Search for a target elastic constant C44 among crystals of space group Pm-3

The search covers 10 crystals of space group Pm-3, with the goal of an elastic constant C44 of 53.4 GPa to within 2.0 GPa. Candidates are calculated one by one with SevenNet-0 as implemented in SevenNet 0.13.0. Earlier calculations give the volume per atom of each candidate, as listed in the following table.

| candidate | volume per atom (Å³) |
|---|---|
| V6SnSb | 15.2 |
| V6GeSn | 14.4 |
| V6SnPb | 15.5 |
| Zr6ZnCo | 20.2 |
| V6AlSn | 14.6 |
| AlPtMo6 | 15.6 |
| Nb6GaPb | 18.5 |
| Zr6ZnPd | 20.8 |
| V6SiSn | 14.1 |
| Zr6ZnCu | 20.7 |

For crystals of space group Pm-3, earlier results show a general trend: where the volume per atom is larger, the elastic constant C44 is mostly lower. This trend guides the choice.

The calculation for Zr6ZnPd, the first candidate, gives 14.0 GPa.

Since the result is below the target, a crystal with a smaller volume per atom is chosen next. This is V6AlSn, whose volume per atom is 14.6 Å³, and its result is 48.6 GPa.

The value falls short of the target. The next choice is V6SiSn, which has a smaller volume per atom of 14.1 Å³, and the calculation gives 54.9 GPa.

This crystal meets the target of 53.4 GPa within the tolerance, and the search ends after three runs.